Finding the biaxial strain in the (0001) plane that gives W2Mo2Te7Se (P3m1) a chosen effective electron mass

Calculations in VASP with rev-vdW-DF2 are used here. They should find the biaxial strain in the (0001) plane at which W2Mo2Te7Se (P3m1) reaches an effective electron mass of 0.566 mₑ, within 0.005 mₑ. The choice of settings is fixed. Calculations can be done at -3, -2, -1 and 0 %, and at no other values.

We start at -1 %. The result is 0.536 mₑ. The result is too low. One run says nothing about direction. So -2 % is tried. The result is 0.501 mₑ. Next comes a linear estimate. The last two runs point to about -0.1 %. At 0 %, the closest setting, the result is 0.564 mₑ. That is close enough to 0.566 mₑ. The search stops after three runs.